# Among sheets that contain selenium, one with the right electron affinity

The goal is a crystal with an electron affinity of 3.84 eV, within 0.05 eV, from a pool of 11 sheets that contain selenium. Calculations with r2SCAN+D3(BJ)-ATM, run in the unnamed plane-wave code, check the candidates one by one. Each candidate's band gap has been calculated before. The values are as follows.

| candidate | form | band gap (eV) |
|---|---|---|
| HfTeSe | single layer | 0.249 |
| W2SeS3 | 2 layers | 1.564 |
| InSe | 2 layers | 1.515 |
| Y2Te2Se | turned 180°, Te over Y | 1.273 |
| ZrHf2Se6 | 2 layers | 0.854 |
| SnSe2 | single layer | 1.122 |
| WMoSe4 | single layer | 1.592 |
| WSeS | single layer | 1.841 |
| MoTeSe | 3 layers | 1.142 |
| MoSeS | 2 layers | 1.331 |
| GaSe | 2 layers | 2.064 |

The search is guided by earlier results for sheets that contain selenium, in which a larger band gap usually came with a smaller electron affinity. Calculated first, Y2Te2Se yields an electron affinity of 4.89 eV. The result is too high. Aiming lower, we pick a candidate with a larger band gap, namely GaSe with 2.064 eV, and obtain 3.65 eV. A straight line through the last two results puts the target at a band gap of about 1.943 eV. Of the crystals left, WSeS comes nearest, at 1.841 eV, and gives 3.75 eV. If the last two results are joined by a straight line, the target falls at a band gap of roughly 1.640 eV. Of the remaining crystals, WMoSe4 (1.592 eV) is nearest, and it yields 3.84 eV. That is close enough to the target to end the search, after four runs, with this crystal.